PbTiO3 (I4/m): search over strain along [001] under uniaxial stress for a target minimum direct gap

Aim of this series: the strain along [001] under uniaxial stress giving PbTiO3 (I4/m) a minimum direct gap of 2.33 eV within 0.01 eV, found from runs with PBEsol in VASP 6.6.1. Only the settings -3.6, -2.4, -1.2 and 0 % were available for runs.

Run 1 was made at 0 % and gave 2.18 eV. The first run had used a setting at one end of the range, and its result was too low. Only settings on one side were left, so -2.4 % came next. It gave 2.33 eV. The search ended here, since the result was inside the tolerance. Total: two runs.